This page records a search for the pressure that gives KCuH2O2 (C2) a volume per atom of 10.064 Å³, within 0.200 Å³. All runs were made with PBEsol in the unnamed plane-wave code. Runs may be carried out at 0, 2.5, 5 and 10 GPa, and at no other settings.

The first run is made at 0 GPa, and 13.944 Å³ is obtained.

It is known that pressure lowers the volume per atom. With the current value too high, the search was therefore moved to 2.5 GPa, which gave 12.212 Å³.

From a straight line through the last two results, the target is expected near 5.6 GPa. The run is made at 5 GPa and gives 11.257 Å³.

A straight line through the last two runs reaches the target at about 8.1 GPa. The nearest available setting, 10 GPa, gives 10.126 Å³.

With this, the target of 10.064 Å³ is met within the tolerance, and the search is ended.